### Share of Si replaced by Sn as a means to set the volume per atom of GeSiC2 (P-4m2)

PBEsol calculations with the unnamed plane-wave code locate the share of Si replaced by Sn giving GeSiC2 (P-4m2) a volume per atom of 11.16 Å³ (tolerance 0.10 Å³). Calculations are available only at 0, 25, 50, 75 and 100 %.

A first calculation at 50 % yields 12.36 Å³.

This is too high, and one run does not show the direction, so a second run follows at 25 %. It gives 11.71 Å³.

Linear estimation puts the target at about 4 %. The nearest setting available is 0 %, giving 11.09 Å³.

This is within tolerance, and the search ends.

The table below lists every run in chronological order.

| share replaced (%) | volume per atom (Å³) |
|---|---|
| 50 | 12.36 |
| 25 | 11.71 |
| 0 | 11.09 |